This study searches 12 films with (11-20) faces for an ionisation energy of 6.0 eV within 0.1 eV. Each candidate is evaluated in turn with LDA as implemented in Quantum ESPRESSO 7.5. The calculations employ structures relaxed in advance with r2SCAN. For each candidate, the band gap is already available from earlier calculations and is reported below.

\begin{tabular}{lrrr}
\hline
candidate & crystal structure & film & band gap (eV) \\
\hline
Ca2BrN(11-20) & R-3m & 5.5 Å & 0.5 \\
SiSn(11-20) & wurtzite & 8.5 Å, H-capped & 1.4 \\
Cs2O(11-20) & R-3m & 6.2 Å & 0.7 \\
Cd2TeSe(11-20) & P3m1 & 8.9 Å & 1.4 \\
Al2CO(11-20) & P-6m2 & 8.6 Å & 2.3 \\
GeSnTeSe(11-20) & R3m & 10.5 Å & 0.5 \\
SiGe(11-20) & wurtzite & 11.9 Å, H-capped & 1.1 \\
HgPbS2(11-20) & R3m & 8.2 Å & 1.3 \\
Mg3Se2S(11-20) & P3m1 & 6.2 Å & 2.5 \\
CdHgS2(11-20) & R3m & 8.3 Å & 1.0 \\
AlInAsP(11-20) & P3m1 & 8.2 Å & 1.6 \\
Si6GeC(11-20) & R3m & 3.7 Å & 0.6 \\
\hline
\end{tabular}

Previous results for films with (11-20) faces reveal a positive correlation: those with a larger band gap mostly exhibit a higher ionisation energy. This informs the order of evaluation.

The first candidate, Si6GeC(11-20), gives an ionisation energy of 5.2 eV.

Since the result lies below the target, the next candidate should have a larger band gap. The choice is SiGe(11-20) (1.1 eV), giving 4.6 eV.

Contrary to expectation, SiGe(11-20) takes the result further from the target. The band gap is thus not all that matters, and the search proceeds. With the value too low, a larger band gap is sought, and Al2CO(11-20) (2.3 eV) is selected. It returns 5.3 eV.

The result is below the target, so Mg3Se2S(11-20), with a larger band gap of 2.5 eV, is calculated next and gives 6.1 eV.

This crystal therefore meets the criterion of 6.0 eV, and the search concludes after four runs.